Aim: find the share of Zn replaced by Mg at which ZnCdTe2 (P3m1) has a lattice parameter a of 4.414 Å, within 0.008 Å, using PBEsol in the unnamed code. The only available settings are 0, 33.3, 66.7 and 100 %.

The first run, at 66.7 %, gives 4.528 Å. Too high. One run gives no direction, so the second is at 33.3 %, giving 4.476 Å.

The step helped but was too small, so 0 % is tried next and gives 4.419 Å. This is within tolerance of the target, so the search ends.